A target formation energy among crystals that contain niobium

The runs below search 16 crystals that contain niobium for one with a formation energy of −0.766 eV/atom, within 0.040 eV/atom. Candidates are taken in turn, and each is calculated with MS-PBEl in VASP. For each candidate, the volume per atom is already available from earlier calculations and is collected in the table that follows.

```
candidate  structure  volume per atom (Å³)
NbMo5         P4/mmm                 15.92
Nb2CoSi2        Immm                 14.01
NbAl3         I4/mmm                 15.94
Nb2GaC          R-3m                 14.56
Nb2PtSi2        Immm                 15.21
NbS        NiAs type                 15.46
Ta2NbCN2          Pm                 11.67
Nb2NiSi2        Immm                 14.12
Ta3NbB4        Pm-3m                 12.03
Nb2CuSi2        Immm                 14.50
NbS        rock salt                 15.92
NbS           I4_1md                 15.48
ZrNbN2         P-6m2                 11.30
NbS         P6_3/mmc                 18.79
Sc2TaNbO8       Immm                 12.15
TaNb3B4        Pm-3m                 12.13
```

In earlier results for crystals that contain niobium, a higher formation energy mostly appears together with a larger volume per atom, and the search used this relation to decide which candidates to calculate.

A first calculation, for Ta3NbB4, returns −0.597 eV/atom. The result is too high. A crystal with a smaller volume per atom is chosen next, namely Ta2NbCN2, with 11.67 Å³, and the calculation gives −0.784 eV/atom. That result matches the target of −0.766 eV/atom, so this crystal is the one that was sought.